Using WC in Quantum ESPRESSO, the minimum direct gap is calculated for candidates from a set of 10 crystals that contain nitrogen, one after another, until one reaches 2.7 eV within 0.1 eV. Values of the mean nearest-neighbour distance for the candidates are known from earlier calculations and are collected below.

```
candidate        mean nearest-neighbour distance (Å)
Si3N4 (Fd-3m)                                 1.8102
Zr3N4 (Fd-3m)                                 2.1259
GaInN2 (P3m1)                                 1.9953
Ge3N4 (Fd-3m)                                 1.9288
Zr2SN2 (P-3m1)                                2.2602
Ga3InN4 (P-43m)                               1.9861
GaInN2 (P-4m2)                                2.0163
GaN (wurtzite)                                1.9493
P3N5 (Imm2)                                   1.6726
TiGeN2O (Cc)                                  1.8054
```

Among crystals that contain nitrogen, a larger mean nearest-neighbour distance has mostly gone with a smaller minimum direct gap in earlier results, and the search makes use of this.

The first calculation is made for GaInN2 (P-4m2) and yields 0.2 eV. The result lies below the target, so the search turns to P3N5, whose mean nearest-neighbour distance of 1.6726 Å is smaller. Its calculated value is 3.2 eV. The value exceeds the target. The next choice is TiGeN2O, which has a larger mean nearest-neighbour distance of 1.8054 Å, and the calculation gives 2.7 eV. With 2.7 eV, TiGeN2O meets the target of 2.7 eV, after three runs in all.